## Crystals of two elements: locating a crystal by its maximum zone-centre phonon frequency without LO shift

Target: maximum zone-centre phonon frequency without LO shift equal to 338.01 cm⁻¹ within 6.00 cm⁻¹, among 11 crystals of two elements. Method LDA, code VASP, one candidate per run. The volume per atom of each candidate is known from earlier calculations:

```
candidate    structure  volume per atom (Å³)
CoCu2         fluorite                  12.7
ZnSe          wurtzite                  21.7
LaBe         CsCl type                  21.7
FeNi            P4/mmm                  10.3
MnFe2        CdI2 type                   9.8
GaSb       zinc blende                  27.8
FePt            P4/mmm                  13.1
HfSe2        CdI2 type                  23.3
P3N5              Imm2                   9.1
ZnTe       zinc blende                  27.1
HgS          rock salt                  19.9
```

In crystals of two elements, the volume per atom and maximum zone-centre phonon frequency without LO shift have mostly moved in opposite directions in earlier results: a larger volume per atom, a lower maximum zone-centre phonon frequency without LO shift. That is used to pick the next candidate.

The calculated maximum zone-centre phonon frequency without LO shift of CoCu2, the first candidate, is 269.29 cm⁻¹. That is below target. Next is FeNi, with a smaller volume per atom of 10.3 Å³. Result: 300.92 cm⁻¹. Below target, so the next candidate has a smaller volume per atom: P3N5 at 9.1 Å³. It gives 1175.25 cm⁻¹. Linear estimate from the last two points: volume per atom about 10.2 Å³. Nearest candidate left: MnFe2 at 9.8 Å³. Result: 303.19 cm⁻¹. Nothing found. Going by the data collected and the rule the search follows, the window for volume per atom is 9.1 Å³ to 9.8 Å³, and no remaining candidate sits inside it. The nearest value came from MnFe2: 303.19 cm⁻¹.